# Strain along [0001] under uniaxial stress as a control on the band gap of InAlN2 (P3m1)

We ask at which strain along [0001] under uniaxial stress the band gap of InAlN2 (P3m1) reaches 1.048 eV, within 0.010 eV, and answer this with PBEsol calculations in VASP 6.6.1. It should be kept in mind that the calculations were restricted to -1.5, -0.75, 0, +0.75 and +1.5 %.

The first run, at 0 %, gives 0.932 eV. This is too low, and a single run does not show which way to go, so a second run is made at +0.75 %. It gives 0.871 eV.

The last two runs, joined by a straight line, point to roughly -1.43 %. At -1.5 %, the closest setting available, the value is 1.046 eV. With the result now inside the tolerance, the search ends. It required three runs in all.